The question addressed here is the number of layers needed for the minimum direct gap of AlSe (C2/m) to reach 2.593 eV within 0.020 eV. It is answered by r2SCAN+D3(BJ) calculations run in GPAW 26.7.0. Calculations are available only at 1, 2, 3 and 5 layers.

The first run, at 3 layers, gives 2.687 eV.

This is too high, and a single run does not show which direction lowers it, so a second run is made at 5 layers. It gives 2.582 eV. This lies within the tolerance, and the search ends after two runs.